We want the volume per atom of ZrCl4 (P2/c) to come to 26.840 Å³, give or take 0.080 Å³, by changing the biaxial strain in the (010) plane. Each run is a calculation with PBE+D3(BJ) in VASP. Only the following settings are available for runs: -2.4, -1.2, 0, +1.2 and +2.4 %.

The run at 0 % comes first and gives 27.555 Å³. Here stretching a crystal usually gives it more volume. With the value so far too high, that places the next run at −1.2 %, and the result there is 27.150 Å³.

A straight line through the last two runs reaches the target at about −2.1 %. The nearest available setting is −2.4 %, which gives 26.788 Å³. The value falls within the tolerance, so no further runs are needed. In all, the search took three runs.